Calculations with PBEsol in GPAW 26.7.0 were run to find the share of Si replaced by C that brings the Poisson's ratio of Si (diamond) to 0.1534, within 0.0040. Runs are restricted to 0, 62.5, 75 and 100 %, and no intermediate settings can be computed.

The first run, at 0 %, gives 0.2317. Because the opening run already used the outermost setting and came out too high, the search could move in one direction only. The next run used 62.5 %, with the result 0.1642.

A straight line through the last two runs reaches the target at about 72 %. The nearest available setting is 75 %, which gives 0.1531. With this, the search is complete after three runs.